Selection from crystals of three elements for a given elastic constant C11

Goal: among 14 crystals of three elements, one with an elastic constant C11 of 270.42 GPa, within 10.00 GPa. Candidates run one by one with MACE-MPA-0 in MACE.

The volume per atom of each candidate is known from earlier calculations.

| candidate | structure | volume per atom (Å³) |
|---|---|---|
| MnFeMo2 | P4/mmm | 13.4 |
| FeNi6Pt | P4/mmm | 11.7 |
| ZrRu2Mo | P4/mmm | 16.5 |
| Cd4SnS5 | R-3m | 21.6 |
| BaMg2Sb2 | P-3m1 | 32.7 |
| InSb2P3 | P-6m2 | 27.6 |
| PtRhSi | half-Heusler | 15.1 |
| Co3Ni2Si10 | R-3m | 13.1 |
| VAlC2 | P6_3mc | 11.8 |
| ZrTaB2 | P4/mmm | 13.4 |
| IrRuSi4 | R-3m | 15.5 |
| InCo4Bi | P-6m2 | 14.5 |
| AlCo2Ni | P-6m2 | 11.6 |
| La2Be3As4 | P-6m2 | 24.5 |

The choice is guided by earlier results for crystals of three elements: where the volume per atom is larger, the elastic constant C11 is mostly lower. BaMg2Sb2 first: 71.70 GPa. That is too low, so the next candidate has a smaller volume per atom: Cd4SnS5, with 21.6 Å³. It gives 99.72 GPa. The result is too low, so AlCo2Ni follows, its volume per atom smaller at 11.6 Å³. Result 270.37 GPa. 270.37 GPa for AlCo2Ni meets the target of 270.42 GPa, after three runs.